**Finding a crystal with a chosen bulk modulus among crystals with the zinc-blende structure**

Here we ask which of 9 crystals with the zinc-blende structure comes within 3.00 GPa of a bulk modulus of 206.89 GPa. Calculations with RPBE in VASP are run for one candidate after another. For each candidate, the mean nearest-neighbour distance is already known from earlier calculations. The values are collected in the following table.

```
candidate  mean nearest-neighbour distance (Å)
InSb                                    2.9084
SiGe                                    2.4483
AlP                                     2.3981
GaAs                                    2.5149
GaP                                     2.4036
SiC                                     1.9044
InAs                                    2.7097
SnC                                     2.2184
InP                                     2.6051
```

Earlier results for crystals with the zinc-blende structure show that those with a larger mean nearest-neighbour distance mostly have a lower bulk modulus. We use this to guide the choice among the candidates. Starting with InAs, we find a bulk modulus of 43.74 GPa. Too low. The next candidate should have a smaller mean nearest-neighbour distance, so we pick SnC, with 2.2184 Å, and get 113.88 GPa. The value lies below the target, so we turn to SiC, whose mean nearest-neighbour distance of 1.9044 Å is smaller. It comes out at 205.75 GPa. With that, this crystal meets the target of 206.89 GPa, and no further candidates need checking.